## Finding a target maximum zone-centre phonon frequency without LO shift among crystals of space group Cm that contain sulfur

The task is to find, among 9 crystals of space group Cm that contain sulfur, one with a maximum zone-centre phonon frequency without LO shift of 331.0 cm⁻¹, to within 6.0 cm⁻¹. Each candidate is calculated separately with PET-OMat-S in UPET 0.3.1.

Values of the volume per atom for all candidates, known from earlier calculations, are given here.

\begin{tabular}{lr}
\hline
candidate & volume per atom (Å³) \\
\hline
In4TeSe2S & 29.91 \\
Ti2Pt2SeS7 & 20.00 \\
Al4TeSe2S & 25.14 \\
Hf2Pt2SeS7 & 21.77 \\
Ti2FeSeS3 & 15.96 \\
AlGaW2S8 & 19.21 \\
MgZnCd2S4 & 23.84 \\
GaCuHg2Se3S & 25.48 \\
Ga4TeSe2S & 25.46 \\
\hline
\end{tabular}

Earlier data on crystals of space group Cm that contain sulfur show a tendency that helps here. Those with a larger volume per atom mostly have a lower maximum zone-centre phonon frequency without LO shift, and the next candidate is chosen accordingly.

For Al4TeSe2S, the first candidate, the calculated maximum zone-centre phonon frequency without LO shift is 433.1 cm⁻¹. The value is too high. A larger volume per atom should help, so In4TeSe2S (29.91 Å³) is next. Its result is 284.4 cm⁻¹. The result falls short, and the next choice is GaCuHg2Se3S, whose volume per atom of 25.48 Å³ is smaller. It yields 282.2 cm⁻¹. The rule of thumb fails for GaCuHg2Se3S, whose result lies further from the target. Something besides the volume per atom plays a part, and the search continues. Since the result lies below the target, we turn to a crystal with a smaller volume per atom. This is Ga4TeSe2S, at 25.46 Å³, and it gives 325.6 cm⁻¹. This is close enough to 331.0 cm⁻¹, so this crystal is the answer to the search.